## A search of films that contain titanium for a prescribed density of states near the Fermi level

Calculations with PBE in Quantum ESPRESSO are made, one candidate after another, to find which of 12 films that contain titanium reaches a density of states near the Fermi level of 0.495 states/eV per atom within 0.020 states/eV per atom.

Listed below is the mean nearest-neighbour distance of each candidate, as found in earlier calculations.

| candidate | crystal structure | film | mean nearest-neighbour distance (Å) |
|---|---|---|---|
| TiMoN2(11-20) | P-6m2 | 5.7 Å | 2.05 |
| Ti2ZnPd(110) | P4mm | 4.5 Å | 2.59 |
| TiVWN3(010) | Amm2 | 7.1 Å | 2.05 |
| ZrTiN(010) | Cmmm | 11.5 Å | 2.15 |
| Ti2CrN3(110) | I4/mmm | 4.2 Å | 2.04 |
| ZrTiNbN3(010) | Imm2 | 8.9 Å | 2.14 |
| Hf2TiN3(001) | Immm | 14.2 Å | 2.17 |
| Ti6CN5(010) | C2/m | 13.6 Å | 2.07 |
| Ti2NbN3(001) | I4/mmm | 19.4 Å | 2.10 |
| ZrTiSi4(010) | Amm2 | 3.6 Å | 2.43 |
| TiSi(010) | Cmmm | 6.3 Å | 2.63 |
| HfTi2CN2(010) | Immm | 4.4 Å | 2.12 |

The selection is guided by a trend found earlier for films that contain titanium: those with a larger mean nearest-neighbour distance tend to have a higher density of states near the Fermi level.

TiSi(010) is calculated first and gives 0.756 states/eV per atom. Being too high, this result points to a crystal with a smaller mean nearest-neighbour distance. The choice falls on Ti2ZnPd(110) (2.59 Å), which yields 1.009 states/eV per atom. This runs counter to the guiding tendency: Ti2ZnPd(110) is further from the target than before. The mean nearest-neighbour distance accounts for the result only in part, and the search continues. As the result exceeds the target, the next candidate should have a smaller mean nearest-neighbour distance. Ti2NbN3(001), with 2.10 Å, gives 0.448 states/eV per atom. A straight line through the preceding two results points to a mean nearest-neighbour distance of about 2.14 Å. The candidate nearest this value is ZrTiNbN3(010) (2.14 Å), for which 0.503 states/eV per atom is obtained. Since this result is within the tolerance, the crystal in question is the one looked for.